At what share of Ga replaced by Ti does the lattice parameter c of Ga2O3 (R-3c) come to 13.455 Å, within a tolerance of 0.020 Å? Calculations with PBEsol in Quantum ESPRESSO 7.5 are used to find out. For this question the available runs cover 0, 25, 50, 75 and 100 % only.

Starting at 50 %, the calculation gives 13.612 Å. Since the result is too high and one run cannot indicate the direction, 100 % is tried next, with the result 13.878 Å. A linear estimate from the last two results puts the target near 20 %, so the next run is at 25 %, the closest setting available, and gives 13.571 Å. Still short of the target after a step in the right direction, the next run goes on to 0 % and gives 13.452 Å. The value is close enough to the target of 13.455 Å, which ends the search after four runs.